## Tuning the volume per atom of NaMgP (P6_3mc) by biaxial strain in the (0001) plane

The question is which biaxial strain in the (0001) plane gives NaMgP (P6_3mc) a volume per atom of 25.495 Å³, within 0.050 Å³. It was answered by calculations with PBEsol in SIESTA. Bear in mind that we can only look at 0, +0.75, +1.5 and +2.25 %, since those are the settings for which runs can be done here.

Starting from 0 %, the first result is 24.610 Å³. The value so far is too low. Since stretching a crystal usually gives it more volume, the next setting to try is +0.75 %, which gives 24.916 Å³. From the last two runs, a linear estimate places the target at about +2.17 %. At +2.25 %, the closest available setting, the result is 25.523 Å³. This is within the tolerance of the target, so the search stops here after three runs.